Target: minimum direct gap of ScInSiGeO7 (P1) equal to 4.094 eV (tolerance 0.008 eV). Varied: biaxial strain in the (001) plane. Method: r2SCAN+D3(BJ)-ATM, the unnamed code. The calculations use structures previously relaxed with PBEsol. No runs are provided outside the set -2.4, -1.2, 0, +1.2 and +2.4 %.

A first calculation at 0 % gives 4.034 eV. Since the result falls short of the target and one run cannot show the trend, +1.2 % is tried next. Result: 3.957 eV. A straight line through the last two runs reaches the target at about -0.9 %. The nearest available setting is -1.2 %, which gives 4.079 eV. Continuing in the same direction, the run at -2.4 % gives 4.098 eV. The result matches 4.094 eV within the tolerance. The search ends after four runs. The interpolated setting for exactly 4.094 eV is about -2.15 %.

All runs, in chronological order:

```
strain (%)  minimum direct gap (eV)
0                             4.034
1.2                           3.957
-1.2                          4.079
-2.4                          4.098
```